Among 12 crystals of three elements, I looked for one with a band gap of 3.7 eV, within 0.2 eV, calculating one at a time with HSE06@PBE in GPAW. These calculations start from structures that had already been relaxed with PBE.

Each candidate's mean atomic mass was known in advance:

```
candidate  structure  mean atomic mass (u)
HfSn3O8         Pmm2                  55.2
LiAgF2        Pmn2_1                  38.2
Sr2TeCl2        Ibam                  74.7
Bi2SO2        I4/mmm                  96.4
Al3GaO6           R3                  24.7
Hf3SnO8         Pmm2                  65.2
Al2B3Sb5          C2                  69.5
NaSbF4          R-3m                  36.8
Al4BiSb3       P-4m2                  85.3
TlAgI2        P4/mmm                 141.5
LaGaO3          R-3c                  51.3
Cs4Sb3As3         Cm                 112.2
```

Among crystals of three elements, a higher mean atomic mass has mostly gone with a smaller band gap in earlier results. That steered which candidate I picked next.

LaGaO3 came first and gave 4.9 eV.

Since the result was too high, I moved to a crystal with a higher mean atomic mass, Al2B3Sb5 (69.5 u), and got 1.2 eV.

A linear estimate from the last two results gives a mean atomic mass of about 57.2 u. The nearest candidate still left was HfSn3O8 (55.2 u), which gave 2.9 eV.

Unfortunately, the search ended without finding it. What the results and the search rule point to is a mean atomic mass between 51.3 u and 55.2 u, and there is no untested candidate left in that range. The closest value was that of HfSn3O8, at 2.9 eV.